Screening point defects in crystals that contain platinum for a given change in volume per atom

The aim is to find, among 12 point defects in crystals that contain platinum, one with a change in volume per atom of 5.479 % to within 0.300 %. Each candidate is calculated in turn with PBE+D3(BJ) in VASP. Earlier calculations give the distance to the site's neighbours of each candidate:

<table>
<tr><th>candidate</th><th>crystal structure</th><th>defect</th><th>mean distance to neighbours (Å)</th></tr>
<tr><td>PtSeS</td><td>P3m1</td><td>Cl-doped, cell of 27 atoms</td><td>2.59</td></tr>
<tr><td>TiPtSe4</td><td>P-3m1</td><td>As-doped, cell of 24 atoms</td><td>2.57</td></tr>
<tr><td>PdPtTe2</td><td>R3m</td><td>S-doped, cell of 28 atoms</td><td>2.37</td></tr>
<tr><td>PtSn2S6</td><td>P-3m1</td><td>Cl-doped, cell of 36 atoms</td><td>2.53</td></tr>
<tr><td>Zr2Pt3Se8S2</td><td>P-3m1</td><td>Cl-doped, cell of 45 atoms</td><td>2.72</td></tr>
<tr><td>PdPtTe2S2</td><td>Pm</td><td>Br-doped, cell of 24 atoms</td><td>2.60</td></tr>
<tr><td>Pt4Te3Se3S2</td><td>P3m1</td><td>16.7% Cl</td><td>2.65</td></tr>
<tr><td>PtSnSe2S2</td><td>P3m1</td><td>P-doped, cell of 24 atoms</td><td>2.39</td></tr>
<tr><td>Pt5Te2Se3S5</td><td>Cm</td><td>20% Bi</td><td>2.93</td></tr>
<tr><td>Pt2Se3S</td><td>P3m1</td><td>16.7% I</td><td>2.77</td></tr>
<tr><td>Pt3SnSe2S6</td><td>P3m1</td><td>I-doped, cell of 36 atoms</td><td>2.68</td></tr>
<tr><td>PtSnSe4</td><td>P-3m1</td><td>I-doped, cell of 24 atoms</td><td>3.04</td></tr>
</table>

Among point defects in crystals that contain platinum, a larger distance to the site's neighbours has mostly gone with a larger change in volume per atom in earlier results, and the search uses this as a guide. The first candidate is Br-doped PdPtTe2S2, and its change in volume per atom comes out as 0.768 %. To raise the value, the next candidate has a larger distance to the site's neighbours. This is Pt5Te2Se3S5 with 20% Bi at 2.93 Å, giving 10.555 %. Linear estimate from the last two results: a distance to the site's neighbours of about 2.76 Å. The nearest remaining candidate, Pt2Se3S with 16.7% I at 2.77 Å, gives 5.282 %. The result is close enough to 5.479 %, and this crystal completes the search.